Target: volume per atom of 11.399 Å³, tolerance 0.500 Å³. Candidates: 8 crystals that contain vanadium. Method: SevenNet-l3i5+D3(BJ). Program: SevenNet. Calculations are made one candidate at a time.

For guidance, the previously known mean atomic mass of each candidate is listed.

| candidate | mean atomic mass (u) |
|---|---|
| ScVCl8 (P2) | 37.9 |
| TaNbV2O10 (Amm2) | 38.3 |
| TaVBi2O8 (P2/c) | 64.8 |
| V2Mo2O11 (R-3m) | 31.3 |
| TaVO5 (I4mm) | 44.6 |
| VSbBr8 (P2) | 81.2 |
| TaVO5 (P2/m) | 44.6 |
| VOF (Pmmn) | 28.6 |

Among crystals that contain vanadium, a higher mean atomic mass has mostly gone with a larger volume per atom in earlier results. The next candidate is chosen on this basis.

The first candidate is TaNbV2O10. Its volume per atom is 16.010 Å³. The value is too high. VOF, with its lower mean atomic mass of 28.6 u, is calculated next and yields 11.559 Å³. This crystal is the one sought, and the search ends.